### Searching among crystals of four elements for a set value of mean nearest-neighbour distance

This search covers 8 crystals of four elements. The target is a mean nearest-neighbour distance of 2.396 Å, within 0.020 Å. PBEsol calculations in SIESTA 5.4.2 are run for one candidate at a time.

The following table gives the mean atomic mass of all candidates. These values were available before the search.

\begin{tabular}{lrr}
\hline
candidate & structure & mean atomic mass (u) \\
\hline
Cs4CdPb3Br12 & Im-3m & 111.2 \\
TaGeSnC & Pmm2 & 96.1 \\
ScAl3Ga4P8 & Fmm2 & 40.8 \\
SrCuPdGe2 & I-4m2 & 80.6 \\
HfNbMo2N4 & P2/m & 64.9 \\
LiMgPtSn & F-43m & 86.3 \\
Lu2AlGaO6 & R3 & 54.3 \\
YBi2ClO4 & P4/mmm & 75.8 \\
\hline
\end{tabular}

For crystals of four elements, earlier results link the mean atomic mass and the mean nearest-neighbour distance. Where the mean atomic mass is higher, the mean nearest-neighbour distance is mostly larger. This guides the selection. The calculation for HfNbMo2N4 comes first. It yields 2.194 Å. The result falls short of the target. So we choose YBi2ClO4, whose mean atomic mass is higher at 75.8 u. Its result is 2.402 Å. This is the crystal that was looked for. No further candidates need to be checked.